For TiCu (P4/nmm), find the pressure that gives a mean nearest-neighbour distance of 2.52 Å, within 0.01 Å. Method PBEsol, program VASP 6.6.1. Runs are possible only at 0, 4, 8 and 16 GPa.

The first setting, 0 GPa, gives 2.57 Å.

Because pressure usually brings the atoms closer together and the current value is too high, 8 GPa is tried next. It gives 2.52 Å.

The target of 2.52 Å is met within tolerance, so the search stops here.